# Search for the biaxial strain in the (11-20) plane that gives SiGe3 (P-3m1) the wanted density

At which biaxial strain in the (11-20) plane does the density of SiGe3 (P-3m1) reach 4.59 g/cm³, within 0.01 g/cm³? This was determined with Tersoff calculations in LAMMPS. Runs are restricted to -1, 0, +1 and +2 %.

The search begins at 0 %, where the result is 4.66 g/cm³.

Given that stretching a crystal usually lowers its density, and that the value so far is too high, the next setting is +1 %. It gives 4.59 g/cm³.

That is close enough to 4.59 g/cm³, and the search concludes after two runs.